Working out the share of Si replaced by Ge needed for a given volume per atom in TiSi2 (Fddd)

We used UPET 0.3.1 with PET-MAD-S 1.6 to work out which share of Si replaced by Ge gave TiSi2 (Fddd) a volume per atom of 14.816 Å³, allowing 0.100 Å³ either way. Only the settings 0, 25, 50, 75 and 100 % are admissible for the calculations.

At 25 %, the starting point, the calculation gave 14.331 Å³.

That was too low, and from one run we could not tell which way to move, so we ran a second one at 0 %. It gave 13.854 Å³.

We drew a straight line through the last two points, which hit the target near 50 %. We ran at 50 %, the closest setting we had, and got 14.836 Å³.

So we had hit the target within the tolerance and stopped.

Here are all the runs we just went through, in the order we did them.

| share replaced (%) | volume per atom (Å³) |
|---|---|
| 25 | 14.331 |
| 0 | 13.854 |
| 50 | 14.836 |